The question is which of 11 crystals of four elements has a bulk modulus of 155.70 GPa. A tolerance of 6.00 GPa is allowed. Each candidate is calculated one at a time with PBEsol in VASP 6.6.1. Each candidate's mean nearest-neighbour distance was calculated before. The values are listed here.

| candidate | structure | mean nearest-neighbour distance (Å) |
|---|---|---|
| Ca3La3CdPb | R-3m | 3.4774 |
| Ba2BiAsO6 | Fm-3m | 2.1277 |
| AlCu3Rh2O6 | C2/m | 1.8743 |
| Cd2HgTeS2 | P3m1 | 2.5773 |
| CdCu2SiSe4 | I-42m | 2.3746 |
| Sr5CaBi2N2 | I4/mmm | 2.7468 |
| Na3CaBiSe4 | P-43m | 2.8359 |
| LuScAl2O6 | Fm-3m | 1.9628 |
| LaLuSc2O6 | R3 | 2.1005 |
| LiAg3H4F8 | R-3m | 1.4305 |
| LiIn2AgSe4 | I-4 | 2.5582 |

For crystals of four elements, mean nearest-neighbour distances and bulk moduli mostly move in opposite directions in earlier results. So a larger mean nearest-neighbour distance points to a lower bulk modulus. The choice follows this rule. The first calculation is for CdCu2SiSe4. It yields 69.74 GPa. This is too low. So a crystal with a smaller mean nearest-neighbour distance comes next. That is AlCu3Rh2O6, with a mean nearest-neighbour distance of 1.8743 Å. It gives 183.64 GPa. The last two results define a straight line. It reaches the target at a mean nearest-neighbour distance of roughly 1.9970 Å. The nearest candidate left is LuScAl2O6, at 1.9628 Å, which gives 220.46 GPa. The value for LuScAl2O6 moved further from the target. The tendency with mean nearest-neighbour distance does not hold here. The search proceeds. With the result above the target, Ba2BiAsO6 is chosen for its larger mean nearest-neighbour distance of 2.1277 Å. It gives 139.75 GPa. A straight line through the last two results puts the target at a mean nearest-neighbour distance of about 2.0951 Å. Among those left, LaLuSc2O6 comes nearest, at 2.1005 Å. It gives 152.68 GPa. This matches the target of 155.70 GPa. The crystal sought is found after five runs.